### Target volume per atom of CuAgHgSnTe4 (I-4): determination of the biaxial strain in the (001) plane

The biaxial strain in the (001) plane is sought at which CuAgHgSnTe4 (I-4) has a volume per atom of 32.87 Å³ within 0.04 Å³. Each run is an r2SCAN calculation in VASP. The choice of setting is restricted to 0, +0.75, +1.5 and +2.25 %.

A first run at 0 % yields 32.04 Å³.

The current value is too low. It is known that stretching a crystal usually gives it more volume, so the search moves to +0.75 % and obtains 32.30 Å³.

A linear estimate from the last two runs puts the target near +2.39 %. The closest setting available is +2.25 %, which gives 32.86 Å³.

The result is within the tolerance, so the search stops here, after three runs.